**Band gap of NbVO5 (Cm) as a function of biaxial strain in the (001) plane**

Target: band gap of NbVO5 (Cm) equal to 1.707 eV ± 0.008 eV, varying the biaxial strain in the (001) plane. Method: PBE, run in SIESTA 5.4.2. The atomic positions and cell shapes come from an earlier relaxation with PBEsol. Only the settings -3.6, -2.4, -1.2 and 0 % can be computed.

Starting at -1.2 %, the result is 1.690 eV.
The value falls short of the target, and the direction of the dependence is not yet known. A second run at 0 % gives 1.614 eV.
The value moved away from the target. The setting is therefore changed in the opposite direction, to -3.6 %, giving 1.753 eV.
From the last two runs a linear estimate gives about -2.4 %, so the next run is at -2.4 %, the nearest setting to it. It returns 1.732 eV.
The target 1.707 eV is bracketed by the results for the adjacent settings -2.4 % and -1.2 %, and neither result is within the tolerance. Of the two, -1.2 % comes closer, at 1.690 eV. Interpolating linearly, the target would be reached near -1.7 %.